Matching a wanted band gap within a set of crystals of three elements

Among 10 crystals of three elements, a crystal with a band gap of 3.0 eV, within 0.2 eV, is sought. The candidates are calculated individually with HSEsol in VASP 6.6.1. The geometries were not optimised in these runs but taken from relaxations performed with PBE. Each candidate is listed below together with its known mean atomic mass.

```
candidate                  mean atomic mass (u)
K2CO3 (C2/c)                                 23
Si2CO6 (C222)                                18
HfSn3O8 (I-42m)                              55
Cs2Ni3Se4 (Fmmm)                             84
TiSi3O8 (C2/m)                               22
HfGe3O8 (C2/m)                               44
Li5HfP3 (C2/c)                               34
Al2SbP (P-4m2)                               52
ZrSi3O8 (C222)                               25
TiGeO3 (cubic perovskite)                    34
```

Among crystals of three elements, a higher mean atomic mass has in earlier results mostly gone together with a smaller band gap. The search makes use of this tendency.

Si2CO6 is calculated first. Its band gap is 7.7 eV.

The result is too high, so a crystal with a higher mean atomic mass is taken next: HfSn3O8, with a mean atomic mass of 55 u. It gives 2.9 eV.

This candidate satisfies the target within the tolerance, which completes the search after two runs.